The mean nearest-neighbour distance across crystals of space group C2/m and how to locate a target value

Among 11 crystals of space group C2/m, we look for a mean nearest-neighbour distance of 2.291 Å, within 0.050 Å. The mean nearest-neighbour distance of each candidate is calculated in turn, with LDA in SIESTA. To guide the search we use the mean atomic mass, already known for each candidate and listed below.

| candidate | mean atomic mass (u) |
|---|---|
| Pb2SeS | 131 |
| Ba2BiSbO6 | 70 |
| B3PN2 | 15 |
| PdPtS2 | 91 |
| B3AsN2 | 23 |
| PdSb2S6 | 60 |
| Sc2AlAg3O6 | 45 |
| Hf2TiWC4 | 80 |
| Hf2In2O7 | 64 |
| Ge5TeSe4 | 81 |
| TaAl6W | 66 |

The search is guided by a trend seen in earlier results for crystals of space group C2/m, where a higher mean atomic mass mostly goes with a larger mean nearest-neighbour distance.

1. Our first calculation is for Hf2TiWC4, with a result of 2.186 Å.
2. We fell short, so next comes PdPtS2, whose mean atomic mass of 91 u is higher. Its result is 2.291 Å.

This crystal is the one we were looking for, since its result lies within the tolerance of the target.